Target strain normal to the plane for CdO (zinc blende): search over biaxial strain in the (001) plane

Calculations with LAK in VASP are used to determine the biaxial strain in the (001) plane at which the strain normal to the plane of CdO (zinc blende) equals 1.406 %, within 0.300 %. Runs can be performed at -1.5, -0.75, +0.75 and +1.5 %, and at no other setting.

Run 1 is made at +1.5 % and gives -2.577 %. It is known that a crystal that is stretched in a plane usually gets thinner across it. As the value was too low, the search moved to -0.75 %, and the result was 1.216 %. This is within the tolerance, and the search was stopped after two runs.